### Biaxial strain in the (11-20) plane as a handle on the volume per atom of Al2GaIn3Sb6 (P3m1)

In this exercise, the biaxial strain in the (11-20) plane is varied until the volume per atom of Al2GaIn3Sb6 (P3m1) lies within 0.030 Å³ of 32.432 Å³. The volume per atom is calculated with PBEsol in CP2K. Keep in mind that calculations are possible at -1.5, -1, -0.5 and 0 % only.

Starting at -1 %, the result is 32.242 Å³.
So far the result is too low, and it is known that stretching a crystal usually gives it more volume. The search therefore continues with -0.5 % and obtains 32.451 Å³.
This result lies within the tolerance, and the search ends here.
For exactly 32.432 Å³, interpolation between the runs gives a setting of about -0.545 %.